Which of the crystals that contain magnesium comes closest to the wanted volume per atom

Among 16 crystals that contain magnesium, one is sought whose volume per atom equals 17.78 Å³ to within 0.90 Å³. Candidates are calculated one by one with revPBE in SIESTA 5.4.2.

The mean atomic mass of each candidate is already known and is listed below.

| candidate | mean atomic mass (u) |
|---|---|
| MgCd3Te4 (P3m1) | 109.0 |
| Ca3MgF8 (Pm-3m) | 24.7 |
| MgTl2C2 (P-3m1) | 91.4 |
| Mg2NiAu (P4/mmm) | 76.1 |
| CaMgF4 (P4/mmm) | 23.4 |
| Mg2Cd2TeSe3 (Cm) | 79.7 |
| Mg4N (Pm-3m) | 22.2 |
| Y2MgNiAu (Cmmm) | 91.6 |
| MgSnAs2 (P3m1) | 73.2 |
| Mg4GeSn (P4/mmm) | 48.1 |
| MgNi3C (Pm-3m) | 42.5 |
| CaMgTi4O8 (Amm2) | 27.4 |
| MgSnP2 (P3m1) | 51.2 |
| MgSnN2 (P3m1) | 42.8 |
| MgWO4 (P2/c) | 45.4 |
| Mg3Cd2Te3Se2 (Cm) | 83.8 |

Earlier results for crystals that contain magnesium show that those with a higher mean atomic mass mostly have a larger volume per atom. This guides the choice.

The calculation for MgSnP2, the first candidate, yields 26.67 Å³.

To bring the value down, a candidate with a lower mean atomic mass is taken: Mg4N, at 22.2 u. The result is 17.86 Å³.

This is the crystal sought. The search ends after two runs.